At which strain along [100] under uniaxial stress would the density of W2Mo3 (C2/m) come to 14.132 g/cm³, within 0.009 g/cm³? We answered this with PBEsol runs in GPAW 26.7.0. Only the settings -1.5, -0.75, 0, +0.75 and +1.5 % were accessible to the calculations.

A first run at 0 % gave 14.080 g/cm³.

-1.5 % came next and gave 14.172 g/cm³. It was chosen because the value had been too low and stretching a crystal usually lowers its density.

From a straight line through the last two points, the target lay at about -0.85 %. The run at -0.75 %, the nearest setting, gave 14.127 g/cm³.

That result lay close enough to the target of 14.132 g/cm³, so no further runs were made.